Runs with r2SCAN in VASP are used to find the biaxial strain in its plane at which AlGaTe2 (single layer) reaches a minimum direct gap of 2.836 eV. A deviation of up to 0.020 eV is accepted. The crystal structures were relaxed beforehand with PBEsol. The settings available for runs are -1.6, -0.8, 0, +0.8 and +1.6 %, and no others.

We start at 0 %. The result is 2.771 eV. This is too low. One run does not show which way to go. A second run at +0.8 % gives 2.650 eV.

By a linear estimate, the target lies at about -0.43 %. The next run is at -0.8 %, the nearest available setting. It yields 2.845 eV. This result meets the target. The search stops after three runs.